Target: a formation energy of -4.0148 eV/atom within 0.0600 eV/atom, among 12 crystals of two elements. Each candidate was calculated individually with LDA using SIESTA 5.4.2. Earlier calculations give the following values of the mean nearest-neighbour distance for the candidates.

```
candidate,structure,mean nearest-neighbour distance (Å)
ZrSe2,CdI2 type,2.67
AlAs,zinc blende,2.45
HgO,rock salt,2.39
Ta3Al5,P4/mmm,2.76
HfAl3,I4/mmm,2.74
Nb2C,CdI2 type,2.17
TiPt,Pmma,2.70
HfO2,P4_2/nmc,2.05
AgPd3,Cu3Au type,2.74
AlAu2,I4/mmm,2.71
ZrAl,Cmcm,2.73
ZrAg,CsCl type,2.91
```

Among crystals of two elements, a larger mean nearest-neighbour distance has mostly gone with a higher formation energy in earlier results, and the selection was made accordingly. The first candidate is HfAl3, with a formation energy of -0.4195 eV/atom. To lower the result, a candidate with a smaller mean nearest-neighbour distance was selected: HfO2, with 2.05 Å. It gives -3.9982 eV/atom. With this result within the tolerance, the search is complete. It required two runs.